# Minimum direct gap of CdCl2 (R-3m) as a function of number of layers

Calculations with GPAW at the LDA level are used to find the number of layers at which CdCl2 (R-3m) has a minimum direct gap of 3.88 eV ± 0.03 eV. Input structures: relaxed with r2SCAN+D3(BJ). The permitted settings are 1, 2, 3 and 5 layers. No other values can be requested.

At 3 layers, the first calculation yields 3.50 eV.
Since the result falls short of the target and one run cannot show the trend, 5 layers is tried next. Result: 3.40 eV.
The previous change increased the deviation. A run at 2 layers, in the opposite direction, gives 3.62 eV.
The value moved toward the target but did not reach it, so 1 layer is tried next. It gives 3.90 eV.
The result matches 3.88 eV within the tolerance. The search ends after four runs.

For reference, the complete list of runs follows, ordered by time of execution.

```
layers,minimum direct gap (eV)
3,3.50
5,3.40
2,3.62
1,3.90
```